At which strain along [001] under uniaxial stress does the volume per atom of Al2NiRu (P4mm) reach 13.01 Å³, within 0.01 Å³? Calculations with PBE in GPAW answer this. Runs are possible only at 0, +0.5, +1 and +1.5 %.

Run 1 at 0 %: 12.93 Å³. The current value is too low. Since stretching a crystal usually gives it more volume, the next run uses +1 %, which gives 12.98 Å³. Drawing a straight line through the last two runs puts the target at about +1.60 %. The run at +1.5 %, nearest to it, gives 13.01 Å³. That is close enough to 13.01 Å³, and no further runs are made.